To find the share of Sb replaced by As at which Al2Ga2InSb5 (Cm) has a lattice parameter c of 10.90 Å (within 0.04 Å), calculations were run with PBE using VASP. Calculations exist at 0, 20, 60, 80 and 100 %. Settings in between were not run.

The search starts at 20 %, where the result is 10.74 Å. The result lies below the target. To learn which way to go, a second run is made at 80 %, giving 10.26 Å. This step went the wrong way. Trying 0 %, on the other side, gives 10.92 Å. That lies close enough to the target of 10.90 Å, so no further runs are needed. An interpolation between the runs puts the setting for exactly 10.90 Å at about 2.2 %.